### Searching among crystals of space group Pmma that contain tin for a target mean nearest-neighbour distance

Here the search runs over 15 crystals of space group Pmma that contain tin, seeking a mean nearest-neighbour distance of 2.7502 Å within 0.0300 Å. We compute one candidate at a time, with PBEsol in VASP 6.6.1. For each candidate the mean atomic mass is known in advance, as shown in the following table.

| candidate | mean atomic mass (u) |
|---|---|
| Ni3AuSn4 | 106 |
| AgAuSn2 | 136 |
| SnSiO4 | 35 |
| Ag3AuSn4 | 124 |
| CuAuSn2 | 124 |
| Si4GeSn | 51 |
| ZnCdSnO4 | 51 |
| CuAu3Sn4 | 141 |
| NiAu3Sn4 | 141 |
| CaSnO2 | 48 |
| Cu3AuSn4 | 108 |
| HfSnO4 | 60 |
| CoAuSn2 | 123 |
| SnPb | 163 |
| GeSn | 96 |

We choose with a rule drawn from earlier results for crystals of space group Pmma that contain tin: a higher mean atomic mass mostly means a larger mean nearest-neighbour distance. The search begins with SnPb, which gives 2.8876 Å. Too high. The next candidate, CuAu3Sn4, has a lower mean atomic mass (141 u) and gives 2.7386 Å. So this crystal is the answer, matching 2.7502 Å closely enough.